Our aim was to locate the biaxial strain in the (001) plane at which CsPbF3 (cubic perovskite) has an in-plane stress of 0.8 GPa, allowing a deviation of 0.2 GPa, and we did this through a series of PBE calculations in VASP 6.6.1. The set of settings we were able to run comprises -2, -1, +1 and +2 % and nothing else.

The search opened with a run at -2 %, which gave -2.1 GPa.

The value obtained so far was too low, and since more stretching needs more tensile stress, the search moved to -1 %, which gave -1.0 GPa.

A linear estimate from the latest two points places the target at roughly +0.6 %, and the run at the nearest setting, +1 %, returned 0.9 GPa.

Since this is within the tolerance, the search was complete.